## A target maximum zone-centre phonon frequency without LO shift among crystals of two elements

Which of 9 crystals of two elements has a maximum zone-centre phonon frequency without LO shift of 342.03 cm⁻¹, within 20.00 cm⁻¹? The maximum zone-centre phonon frequency without LO shift is calculated with LDA+SOC in the unnamed code for one candidate at a time. The table below lists the volume per atom of every candidate, taken from earlier calculations.

| candidate | structure | volume per atom (Å³) |
|---|---|---|
| TiC | zinc blende | 12.539 |
| ScTe | rock salt | 23.694 |
| TaPd | CsCl type | 15.891 |
| ScP | rock salt | 17.575 |
| ThAl2 | P6/mmm | 22.288 |
| ScSe | rock salt | 19.036 |
| TaC | zinc blende | 13.466 |
| NbC | zinc blende | 13.595 |
| ScS | rock salt | 16.568 |

For crystals of two elements, earlier results indicate that the volume per atom and the maximum zone-centre phonon frequency without LO shift mostly move in opposite directions: a larger volume per atom tends to accompany a smaller value of maximum zone-centre phonon frequency without LO shift. The choice of candidates follows this.

Starting with NbC, the maximum zone-centre phonon frequency without LO shift is found to be 613.65 cm⁻¹. The result lies above the target. The search therefore moves to ScSe, whose volume per atom is larger at 19.036 Å³, and obtains 256.57 cm⁻¹. A straight line through the previous two results reaches the target at a volume per atom of about 17.734 Å³. Calculating ScP, the closest remaining candidate at 17.575 Å³, gives 333.42 cm⁻¹. This crystal matches the target 342.03 cm⁻¹, so the search stops here after three runs.